# Locating a chosen density among crystals that contain tungsten

Among 13 crystals that contain tungsten, we seek one with a density of 6.692 g/cm³ within 0.100 g/cm³. The calculations use rev-vdW-DF2 as implemented in VASP, one candidate at a time. Each candidate is listed with its known mean atomic mass.

```
candidate  structure  mean atomic mass (u)
W2Sn2Se7S       P3m1                 99.16
TiWO5         Pmc2_1                 44.53
TaW3S8          Imm2                 82.41
Ta2W4CN5          Cm                 98.28
WMo3S8          Pmm2                 60.68
WMo3Te7Se         Pm                120.32
WMo3Te7S          Pm                116.41
WSn2Se6         C2/m                 99.45
W2Te3Se       P2_1/m                138.24
W3SnSeS7        P3m1                 81.14
WMoTe2Se2         Cm                115.49
W2SeS3         P-6m2                 90.47
W2MoS6            Cm                 72.89
```

Previous results on crystals that contain tungsten indicate that the density is mostly higher where the mean atomic mass is higher. The search relies on this trend.

1. We start with WMoTe2Se2, which gives 8.316 g/cm³.
2. This exceeds the target. The next candidate has a lower mean atomic mass. We choose W2Sn2Se7S, with 99.16 u, which yields 7.325 g/cm³.
3. The last two results define a straight line. It meets the target at a mean atomic mass of roughly 88.73 u. We take W2SeS3 (90.47 u), the nearest candidate left, and obtain 8.071 g/cm³.
4. Against the rule of thumb, W2SeS3 increases the distance to the target. The mean atomic mass is thus not all that counts. Since the value is above the target, we try W2MoS6, with a lower mean atomic mass of 72.89 u. This gives 6.761 g/cm³.

This lies within the tolerance, so this crystal is the one looked for.